### Screening of crystals that contain indium by maximum zone-centre phonon frequency without LO shift

Of 16 crystals that contain indium, the one whose maximum zone-centre phonon frequency without LO shift equals 245 cm⁻¹ to within 20 cm⁻¹ is to be identified. Calculations are done singly, with MACE-MPA-0 using MACE.

Earlier calculations provide the bulk modulus for every candidate, as given in the following table.

```
candidate           structure  bulk modulus (GPa)
In4Si3O12               I-43d                72.8
Sc3AlIn3N7                 Cm               180.7
GaIn2Sb2P               I-4m2                49.7
In6As3P2N                P31m                61.7
In3Au                    Immm                41.1
TiInO3       cubic perovskite               215.0
In2PCl                 Pmn2_1                40.5
GaInAsN                   R3m                73.2
In4AsP3                  R-3m                74.6
YScIn2N4                  R3m               161.0
ScInSeO2                 P2/m                74.9
In3NiAg                  P3m1                71.5
InAuSb2                 P-4m2                42.9
Mn3In2Ru3C2              P4mm               172.2
AlIn2BSb4               P-4m2                49.5
GaInSbAs                 Pmm2                47.3
```

Among crystals that contain indium, a higher bulk modulus has in earlier results mostly gone with a higher maximum zone-centre phonon frequency without LO shift, and the selection is made accordingly.

First, Mn3In2Ru3C2 was calculated, giving 529 cm⁻¹. The value lies above the target. The next calculation was for In4AsP3, which has a lower bulk modulus (74.6 GPa), and the result was 231 cm⁻¹. This identifies the crystal in question, and no further candidates were examined.